For CoRuSi4 (R-3m), the pressure is changed until the lattice parameter a is 3.653 Å, within 0.005 Å. All runs are done with r2SCAN in VASP 6.6.1. Only the values 0, 5, 10 and 20 GPa can be sampled in the calculations.

At 0 GPa, the first run gives 3.716 Å. The value so far is too high. We know that pressure usually shortens the lattice parameters. The next run therefore used 5 GPa. It gave 3.684 Å. The last two runs, joined by a straight line, point to about 9.8 GPa. At 10 GPa, the nearest available setting, the result is 3.656 Å. This meets the target of 3.653 Å within the tolerance. The search ends.